Calculations with optB88-vdW in CP2K are used to identify which of 8 films that contain hafnium reaches a density of states near the Fermi level of 0.46 states/eV per atom, within 0.02 states/eV per atom, by taking the candidates one at a time.

From earlier calculations, we know the mean nearest-neighbour distance of each candidate. The values are collected in the table below.

\begin{tabular}{lrr}
\hline
candidate & film & mean nearest-neighbour distance (Å) \\
\hline
ZrHf3Si4(100) & 14 Å, Zr at the surface & 2.5636 \\
ZrHfNi2(001) & 8 Å, Zr at the surface & 2.5856 \\
Hf2Ta4V3C9(001) & 14 Å, Hf at the surface & 2.1352 \\
HfNi(001) & 8 Å, Hf at the surface & 2.5748 \\
HfNi3Si4(001) & 11 Å, Hf at the surface & 2.3441 \\
HfTiNi2(001) & 8 Å, Ti at the surface & 2.4842 \\
ScHf3Si4(100) & 14 Å, Sc at the surface & 2.5652 \\
HfSi(100) & 14 Å, Hf at the surface & 2.5587 \\
\hline
\end{tabular}

For films that contain hafnium, earlier results suggest that the mean nearest-neighbour distance and the density of states near the Fermi level tend to rise together: a larger mean nearest-neighbour distance mostly comes with a higher density of states near the Fermi level. This guides the choice of candidates.

We start with HfTiNi2(001), for which the calculation gives 1.07 states/eV per atom.

Since the value lies above the target, we turn to a crystal with a smaller mean nearest-neighbour distance, namely Hf2Ta4V3C9(001) with 2.1352 Å, and obtain 0.45 states/eV per atom.

This is within the tolerance around the target of 0.46 states/eV per atom, so the crystal sought has been found.